## Selecting one of the crystals of space group Imm2 by its effective hole mass

Goal: an effective hole mass of 1.695 mₑ, within 0.070 mₑ. Candidates: 13 crystals of space group Imm2. Method: r2SCAN in GPAW, one candidate per run. The table lists the band gap for each candidate. These values come from earlier calculations.

| candidate | band gap (eV) |
|---|---|
| SiC | 0.50 |
| Al3AsP2 | 1.82 |
| HfTi2SnO8 | 2.36 |
| MgZnHgTe3 | 1.18 |
| Hf3Si3N8 | 1.91 |
| BeCd2SeS2 | 2.03 |
| SrSi6N8 | 3.73 |
| B3Sb2As | 0.85 |
| Si5Sn | 0.50 |
| Ti2SiGeO8 | 1.93 |
| ZnCd2SeS2 | 1.56 |
| Hf2SiGeO8 | 3.13 |
| HfTiSn2O8 | 2.51 |

Earlier results for crystals of space group Imm2 show that a larger band gap mostly goes with a larger effective hole mass. This guides the choice. First candidate: ZnCd2SeS2. Result: 0.348 mₑ. Below the target. Next candidate: Hf2SiGeO8, with a larger band gap of 3.13 eV. Result: 1.723 mₑ. The result is within the tolerance of the target. We have found the crystal.